# Which biaxial strain in the (001) plane brings the maximum zone-centre phonon frequency without LO shift of ZrHfO4 (I4_1/a) to a set value?

For ZrHfO4 (I4_1/a), find the biaxial strain in the (001) plane that gives a maximum zone-centre phonon frequency without LO shift of 704.29 cm⁻¹, to within 2.00 cm⁻¹. You compute each setting with PBEsol in VASP 6.6.1. For this task, you pick your runs from -1, -0.5, 0, +0.5 and +1 % and from nothing else.

At 0 %, the first calculation yields 699.61 cm⁻¹. That is too low, and one run does not show which way to go, so the second run uses −0.5 %. It gives 708.02 cm⁻¹. The target of 704.29 cm⁻¹ lies between the results for −0.5 % and 0 %, which are neighbours among the available settings. Neither result falls within the tolerance, so the search ends without a match. The closest is −0.5 % with 708.02 cm⁻¹, and linear interpolation puts the target at about −0.28 %.